The question here is which of 9 crystals that contain tin has a band gap of 0.72 eV, within 0.04 eV. The band gap is calculated for one candidate at a time with vdW-DF-cx in VASP 6.6.1. The structures used here were relaxed beforehand with rVV10, a separate method from the one used for the properties. Each candidate's mean atomic mass is already known and serves as a guide. The values are listed below.

```
candidate            mean atomic mass (u)
MoSnSeS3 (P3m1)                        65
ZnHgSn2Se4 (P4/nmm)                   102
MgSn3O4 (P4mm)                         56
HgSnTeSe (R3m)                        131
GeSnTeSe (R3m)                         99
NbSnTe4 (P3m1)                        120
GeSnO2 (P4/nmm)                        56
GeSn3O4 (P4mm)                         62
CdSn3O4 (P4mm)                         67
```

Since, among crystals that contain tin, the band gap has mostly been smaller where the mean atomic mass is higher, the workflow takes this into account when choosing the next candidate.

The first candidate is MgSn3O4, whose band gap comes out as 1.27 eV. Since the result lies above the target, a crystal with a higher mean atomic mass is taken next: GeSnTeSe, at 99 u, which gives 0.48 eV. The result falls short of the target, so the search moves to CdSn3O4, whose mean atomic mass of 67 u is lower. It gives 0.62 eV. This is too low, so the next candidate should have a lower mean atomic mass. The choice is GeSn3O4, whose mean atomic mass is 62 u, and it gives 0.70 eV. The result matches the target of 0.72 eV within the tolerance, so the search stops with this crystal.